We want to find, among 10 crystals that contain antimony, a crystal with an effective hole mass of 0.5 mₑ, allowing 0.1 mₑ either way. The effective hole mass is calculated one candidate after another with GLLB-SC in GPAW. The crystal structures used here had been relaxed beforehand with another method, r2SCAN. The band gap of every candidate is already known from earlier calculations, and the values are collected in the following table.

```
candidate           band gap (eV)
GaAlSb2 (R3m)                 0.6
B6Sb (R-3m)                   2.9
Al5GaSb6 (Cm)                 1.5
Pb2SbBr (P3m1)                0.8
Na3SbS4 (I-43m)               3.7
Cs2AgSbCl6 (Fm-3m)            2.4
B2SbAs (R3m)                  1.0
Ga8Sb2As3P3 (Pm)              0.5
SrSbH (R3m)                   1.1
B2SbP (R3m)                   0.6
```

Among crystals that contain antimony, earlier results show that a larger band gap mostly goes with a larger effective hole mass. This trend helps us decide which candidate to try next.

The search opens with B2SbP, whose effective hole mass is 0.3 mₑ.

The value lies below the target, so the next candidate should have a larger band gap. We take Al5GaSb6, with 1.5 eV, and obtain 0.2 mₑ.

With Al5GaSb6 the value moved the wrong way, which shows that the band gap is not the only thing that matters. We carry on. Since the result is too low, we choose Cs2AgSbCl6, whose band gap of 2.4 eV is larger. The calculation gives 0.5 mₑ.

This is the crystal we were looking for, and it took three runs to find it.